For CdSe (zinc blende) I look for the biaxial strain in the plane normal to [001] at which the volume per atom comes to 29.05 Å³, within 0.02 Å³, using r2SCAN calculations in the unnamed code. My calculations are limited to the following settings: 0, +0.5, +1, +1.5, +2, +2.5 and +3 %.

At 0 % I obtain 28.84 Å³. Since the value is too low and stretching a crystal usually gives it more volume, I shift to +0.5 %. The result there is 28.92 Å³.

Drawing a straight line through the last two results, I expect the target near +1.31 %. I take the closest available setting, +1.5 %, and get 29.05 Å³. The result lies within the tolerance of the target, so I am done after three runs.

Here I summarise all of the runs above, keeping the order in which I made them.

\begin{tabular}{lr}
\hline
strain (\%) & volume per atom (Å³) \\
\hline
0 & 28.84 \\
0.5 & 28.92 \\
1.5 & 29.05 \\
\hline
\end{tabular}